Finding a target change in volume per atom among mercury-doped crystals

Among 11 mercury-doped crystals, we look for a change in volume per atom of −0.90 %, within 0.10 %. Calculations with r2SCAN+D3(BJ) in the unnamed code test the candidates one after another.

From earlier calculations, we already have the distance to the site's neighbours for each candidate:

| candidate | crystal structure | defect | mean distance to neighbours (Å) |
|---|---|---|---|
| InAs | zinc blende | Hg-doped, cell of 32 atoms | 2.623 |
| CdS | wurtzite | Hg-doped, cell of 36 atoms | 2.555 |
| GaS | P6_3/mmc | Hg-doped, cell of 32 atoms | 2.528 |
| CdTe | P3_121 | Hg-doped, cell of 24 atoms | 2.868 |
| InSe | P6_3/mmc | Hg-doped, cell of 32 atoms | 2.704 |
| Al4As3P | Amm2 | Hg-doped, cell of 64 atoms | 2.575 |
| AlGa3O6 | R3 | Hg-doped, cell of 40 atoms | 2.227 |
| ZnCdSi2As4 | I-4 | Hg-doped, cell of 64 atoms | 2.617 |
| Ga3InCu4O8 | P2/m | Hg-doped, cell of 32 atoms | 2.151 |
| ScGaCu2O4 | P-3m1 | Hg-doped, cell of 32 atoms | 2.273 |
| GaInCuAgSe4 | I-4 | Hg-doped, cell of 32 atoms | 2.650 |

We can use a trend here. Earlier results for mercury-doped crystals show that the change in volume per atom is mostly smaller where the distance to the site's neighbours is larger. This points to the next candidate.

The first candidate is Hg-doped GaS. Its change in volume per atom comes out at −0.10 %. Too high. We move to a larger distance to the site's neighbours and pick Hg-doped GaInCuAgSe4 (2.650 Å). The result is −0.10 %. Above target, so the search turns to a larger distance to the site's neighbours. Hg-doped InSe has 2.704 Å and gives −0.86 %. It meets the tolerance. This crystal is the answer, found after three runs.